# The search for a given minimum direct gap among crystals of two elements

The question considered here is which of 16 crystals of two elements reaches a minimum direct gap of 9.315 eV to within 0.200 eV. Calculations in PySCF with PBE+D3 address it, candidate by candidate. The crystal structures used in these calculations had previously been relaxed with PBEsol.

Values of the mean atomic mass, available beforehand for every candidate, are collected in the table below.

```
candidate             mean atomic mass (u)
BaTe (rock salt)                       132
CdS (wurtzite)                          72
Ge3N4 (P6_3/m)                          39
Si3N4 (P6_3/m)                          20
InP (wurtzite)                          73
LiCl (rock salt)                        21
BaH2 (fluorite)                         46
Sn3N4 (I-43d)                           59
LiI (rock salt)                         67
RbBr (CsCl type)                        83
SiO2 (P4_12_12)                         20
Li2Se (antifluorite)                    31
LiF (rock salt)                         13
AlSb (zinc blende)                      74
SiO2 (P6_222)                           20
BaS (rock salt)                         85
```

For crystals of two elements, previous results suggest that the mean atomic mass and the minimum direct gap tend to move in opposite directions: those with a higher mean atomic mass mostly have a smaller minimum direct gap. This serves as a guide in the present search. As the first candidate, BaH2 is calculated, yielding a minimum direct gap of 1.989 eV. The result is below the target, which points to a crystal with a lower mean atomic mass. For LiF, with a mean atomic mass of 13 u, the value obtained is 9.225 eV. As this value is within the tolerance of the target, the search is concluded, and this crystal is the one sought.